This search finds the biaxial strain in the (001) plane that gives TiAl2 (I4_1/amd) a volume per atom of 16.353 Å³, within 0.030 Å³. Each run is an r2SCAN calculation in VASP 6.6.1. Only the settings 0, +1, +2 and +3 % can be computed.

At 0 %, the first run yields 15.691 Å³. So far the result is too low. Because stretching a crystal usually gives it more volume, the search moves to +1 %. The result there is 15.916 Å³. By a linear estimate the target lies at about +2.9 %. The run at +3 %, the nearest setting, gives 16.344 Å³. This matches the target within the tolerance. The search ends here, after three runs.